Using VASP 6.6.1 with HSE06, we locate the pressure at which GaInTe2 (I4/mcm) reaches a density of 6.71 g/cm³ to within 0.04 g/cm³. The available settings are limited to 0, 1, 2 and 4 GPa.

Our starting point is 2 GPa, with a result of 6.42 g/cm³.

The current value is too low. Since pressure raises the density, the next run uses 4 GPa and gives 6.69 g/cm³.

The search ends at 4 GPa, which gives 6.69 g/cm³ and thus meets the target.